### LaScS3 (Pnma): finding the biaxial strain in the (010) plane that gives a chosen effective electron mass

At which biaxial strain in the (010) plane does the effective electron mass of LaScS3 (Pnma) come to 0.53 mₑ, within 0.01 mₑ? I answered this with PBE calculations in CP2K 2026.2. The geometries were relaxed with PBEsol in a separate step before I ran these calculations. The settings are limited to -2.25, -1.5, -0.75 and 0 %, so any run has to use one of them.

The search began at 0 %, with a result of 0.68 mₑ. The first run, made at the limit of the available settings, produced a value that was too high. All remaining candidates therefore lay on one side of it, and of these I took −1.5 %, which gave 0.53 mₑ. This run meets the target. The answer is −1.5 %, with 0.53 mₑ, found in two runs.